Of 11 films that contain phosphorus, the one whose ionisation energy equals 5.443 eV to within 0.060 eV is to be identified. Calculations are done singly, with PBE using GPAW. Earlier calculations provide the mean nearest-neighbour distance for every candidate, as given in the following table.

```
candidate,crystal structure,film,mean nearest-neighbour distance (Å)
Ga3As2P(11-20),P3m1,7.9 Å,2.4282
Al3BP4(010),Cm,5.6 Å,2.1595
AlIn2P3(11-20),P3m1,6.2 Å,2.4529
InBP2(11-20),R3m,3.7 Å,2.0500
Li2Zn2AsP(11-20),R3m,4.1 Å,2.4279
BaAl2P2(11-20),P6_3/mmc,4.0 Å,2.4776
BP(10-10),wurtzite,5.5 Å,1.8846
AlP(110),zinc blende,13.6 Å,2.3634
ZnGeAsP(11-20),R3m,4.0 Å,2.3367
In3AsP2(010),Imm2,6.4 Å,2.5792
AlInAsP(11-20),R3m,6.2 Å,2.4527
```

The choice is guided by a trend seen in earlier results for films that contain phosphorus: where the mean nearest-neighbour distance is larger, the ionisation energy is mostly lower. The first calculation, for InBP2(11-20), yielded 5.364 eV. The value lies below the target. The next calculation was for BP(10-10), which has a smaller mean nearest-neighbour distance (1.8846 Å), and the result was 5.469 eV. The result for BP(10-10), 5.469 eV, meets the target. It was found after two runs.